## Finding a crystal with a chosen maximum zone-centre phonon frequency without LO shift among crystals that contain silicon

This search looks among 13 crystals that contain silicon for one whose maximum zone-centre phonon frequency without LO shift is 331.1 cm⁻¹ within 20.0 cm⁻¹, calculating candidates one by one with SevenNet-l3i5 in SevenNet. The table below gives the mean nearest-neighbour distance of each candidate, taken from earlier calculations.

| candidate | structure | mean nearest-neighbour distance (Å) |
|---|---|---|
| VSiSnC | P3m1 | 2.0684 |
| NiIr3Si3Ge | Pm | 2.4088 |
| ScInSi2O7 | C2 | 1.7282 |
| HfNbSi2O8 | P2 | 1.8323 |
| SiGe2PbO8 | P2 | 1.8458 |
| NiPd2SiGe2 | P-4m2 | 2.5244 |
| Ti3Nb3Si2C4 | P3m1 | 2.2505 |
| PtIrSi | half-Heusler | 2.4681 |
| Mg4TiSiO8 | P3m1 | 1.8347 |
| LaRu3SiGe | P6/mmm | 2.5833 |
| Pd2Si | P6_3/mmc | 2.5586 |
| CoW3Si6Ge2 | C2/m | 2.5770 |
| Co4Si3Ge | R3 | 2.3356 |

Since earlier results for crystals that contain silicon show a larger mean nearest-neighbour distance mostly accompanying a lower maximum zone-centre phonon frequency without LO shift, the search among them relied on this tendency.

We begin with SiGe2PbO8, which gives 776.5 cm⁻¹. This is too high, so a crystal with a larger mean nearest-neighbour distance comes next: NiIr3Si3Ge, whose mean nearest-neighbour distance is 2.4088 Å. It gives 391.9 cm⁻¹. Following a linear estimate of about 2.4978 Å for the mean nearest-neighbour distance, we choose NiPd2SiGe2, the closest remaining candidate at 2.5244 Å, and obtain 327.0 cm⁻¹. Since this result lies within the tolerance, the crystal is the one sought, and no further candidates were needed.